At which share of N replaced by C does the distance to the site's neighbours of NaLiSi2Ge2N6 (Cm) reach 1.8516 Å, within 0.0010 Å? We answer this with PET-OMat-S+D3(BJ) calculations in UPET. You can only run the calculation at the following settings: 0, 5.56, 8.33 and 16.67 %.

The first run, at 0 %, gives 1.7815 Å. Our first run sat at the end of the range of settings, and its value came out too low. Only settings on one side remain, so we try 8.33 % next, which gives 1.8554 Å. We know the target lies between the results at 0 % and 8.33 %. So we calculate at 5.56 %, between these two, and obtain 1.8519 Å. That meets the target of 1.8516 Å within the tolerance, and the search ends. For exactly 1.8516 Å, interpolating between the runs gives a setting of about 5.54 %.